This search looked for the share of Y replaced by La that brought the mean nearest-neighbour distance of YAs (rock salt) to 3.04 Å, within 0.01 Å, using LDA calculations in CP2K 2026.2. Runs were possible only at 0, 25, 75 and 100 %.

The first calculation was done at 25 % and gave 2.90 Å. The result lay below the target, and a second point was needed to find the direction. At 75 % the value was 3.00 Å. A straight line through the last two runs reached the target at about 95 %. The nearest available setting was 100 %, which gave 3.04 Å. The result matched the target of 3.04 Å within the tolerance, and no further runs were made.

The following table records every run described above, in order of execution.

```
share replaced (%)	mean nearest-neighbour distance (Å)
25	2.90
75	3.00
100	3.04
```